This search looks for the biaxial strain in the (10-10) plane that brings the effective hole mass of Rh2O3 (R-3c) to 2.10 mₑ (tolerance 0.02 mₑ). Calculations use PBE in Quantum ESPRESSO 7.5. The available settings are limited to -1.5, -0.75, 0, +0.75 and +1.5 %, and the answer must be sought among these.

We started at +0.75 % and got 2.32 mₑ. That is too high, and one run doesn't show which way to go, so we tried −0.75 % next. It gives 2.16 mₑ. A straight line through the last two runs hits the target at about −1.31 %. The nearest available setting is −1.5 %, which gives 2.11 mₑ. This falls within the tolerance of the target, and the search ends after three runs.

Below is the full list of runs described above, kept in run order.

```
strain (%)  hole mass (mₑ)
0.75                  2.32
−0.75                 2.16
−1.5                  2.11
```